The task is to bring the minimum optical phonon frequency of KCd4P3 (R-3m) to 39.9 cm⁻¹, within 0.4 cm⁻¹, by changing the biaxial strain in the (0001) plane. Each run is a PET-OMAD-S calculation in UPET 0.3.1. Only a fixed set of settings can be used. These are -3, -1.5, 0, +1.5 and +3 %.

The first setting is +3 %. It gives 33.3 cm⁻¹. The first run already sat at an end of the range and came out too low. So the search can only move in one direction. We try 0 % next. It gives 36.7 cm⁻¹. Fit a straight line to the last two points. It predicts the target at about −2.8 %. So we try −3 %, which gives 42.1 cm⁻¹. A linear estimate puts the target at about −1.8 %. We choose the nearest setting, −1.5 %. The run gives 40.1 cm⁻¹. That is within the tolerance, so the search stops here.

The next table gives every run from this text, from first to last.

```
strain (%)  min. optical phonon at Γ (cm⁻¹)
3                                      33.3
0                                      36.7
−3                                     42.1
−1.5                                   40.1
```